The biaxial strain in the (100) plane required for the volume per atom of ZrTiPd2Si4 (Pm) to reach 15.548 Å³, within a tolerance of 0.030 Å³, is located by a series of r2SCAN runs in VASP. The search was confined to the discrete settings -2, -1, 0, +1 and +2 %.

An initial run at 0 % yields 15.733 Å³. -1 % was tried next, because the value so far was too high and stretching a crystal usually gives it more volume. It gave 15.597 Å³. The last step went in the right direction but not far enough, so -2 % is tried next, giving 15.462 Å³. No setting meets the tolerance. The neighbouring settings -2 % and -1 % give results either side of the target of 15.548 Å³, but neither lies close enough. The nearer is -1 %, with 15.597 Å³, and a straight line between the two results reaches 15.548 Å³ at about -1.4 %.